# Finding a target transverse speed of sound among crystals of space group Pm-3m

Which of the 11 crystals of space group Pm-3m reaches a transverse speed of sound of 2.223 km/s, within 0.080 km/s? The candidates are calculated in turn with PBEsol, using SIESTA.

The following table gives the mean nearest-neighbour distance of the candidates, as obtained in earlier calculations.

```
candidate  mean nearest-neighbour distance (Å)
Sc3InN4                                  2.265
Zn3PbS4                                  2.660
KAg3Br4                                  2.935
La3InC                                   2.810
K3IO                                     2.851
Zr3WN4                                   2.248
CaPb3F8                                  2.443
YRh3B                                    2.252
La3AlGe                                  3.057
Cd3PbS4                                  2.776
La3AlC                                   2.795
```

Earlier results for crystals of space group Pm-3m show that those with a larger mean nearest-neighbour distance mostly have a lower transverse speed of sound. This guides the choice of the next candidate. The search opens with KAg3Br4. Its transverse speed of sound is 1.312 km/s. The result falls short of the target. The next candidate therefore has a smaller mean nearest-neighbour distance: Zn3PbS4 (2.660 Å), which gives 2.668 km/s. From the last two results, a linear estimate places the target near a mean nearest-neighbour distance of 2.750 Å. Cd3PbS4, with 2.776 Å, is the nearest candidate left and gives 2.321 km/s. A linear estimate from the last two results suggests a mean nearest-neighbour distance of about 2.809 Å. The closest remaining candidate is La3InC, at 2.810 Å, which yields 2.465 km/s. The calculation for La3InC does not follow the rule of thumb, since it moved away from the target. The mean nearest-neighbour distance alone is therefore not decisive, and the search continues. Since the value lies above the target, K3IO follows, with its larger mean nearest-neighbour distance of 2.851 Å. It yields 2.227 km/s. This agrees with the target of 2.223 km/s within the tolerance, which identifies the crystal sought after five runs.